Among 12 crystals of space group Cm, is there one whose minimum direct gap comes to 5.101 eV, within 0.200 eV? The minimum direct gap of each candidate is worked out in turn, using HSE03 in VASP. The crystal structures had already been relaxed with r2SCAN before these calculations were made.

Each candidate comes with a known mean atomic mass, listed here:

```
candidate   mean atomic mass (u)
Ba2SrTi3O9                  43.3
YSc4InN6                    39.0
YScO3                       36.4
Mg2TiSiO6                   22.1
AlGa2InSb4                  96.0
ScInO3                      41.6
Zn4TeSe2S                   72.4
YSc4AlN6                    31.6
In2Ge2Te4S                 101.9
Ga2PN                       46.1
ScAlO3                      24.0
Al3InN4                     31.5
```

Among crystals of space group Cm, a higher mean atomic mass has usually gone together with a smaller minimum direct gap. That pattern steers the search.

The first candidate is Al3InN4, with a minimum direct gap of 3.276 eV.

The last result is too low. Going to a lower mean atomic mass means Mg2TiSiO6, with 22.1 u, and its result is 5.185 eV.

This crystal is the one the search set out to find.